**Tuning the density of TaSiC2 (P6_3mc) through the pressure**

This section searches for the pressure at which TaSiC2 (P6_3mc) has a density of 7.80 g/cm³, within 0.02 g/cm³. The runs use PBE in the unnamed plane-wave code. No values are stored for settings other than 0, 3, 6, 9 and 12 GPa.

The search opens with a run at 6 GPa, which gives 8.02 g/cm³. So far the result is too high, and pressure raises the density. This points to 0 GPa as the next setting. It gives 7.79 g/cm³. This is within the tolerance, so the search ends here. Interpolated between the runs, 0.26 GPa is roughly where exactly 7.80 g/cm³ would be reached.